**TiN (rock salt): volume per atom against share of N replaced by C**

At which share of N replaced by C does the volume per atom of TiN (rock salt) reach 9.287 Å³, to within 0.030 Å³? Calculations with LDA in CP2K answer this. No setting other than 0, 25, 50, 75 and 100 % can be run.

Starting at 0 %, the value comes out at 9.076 Å³. Since the first run sat at the edge of the available settings and its value was too low, the remaining settings all lie on one side. Of these, 25 % is tried next and gives 9.201 Å³. Drawing a straight line through the last two results puts the target near 42 %. At 50 %, the nearest available, the value is 9.340 Å³. The results for 25 % and 50 % lie on either side of 9.287 Å³. These are adjacent settings, so there is nothing left to try, and neither is within the tolerance. Of the two, 50 % comes closer with 9.340 Å³. Interpolating linearly gives about 40 % for the target.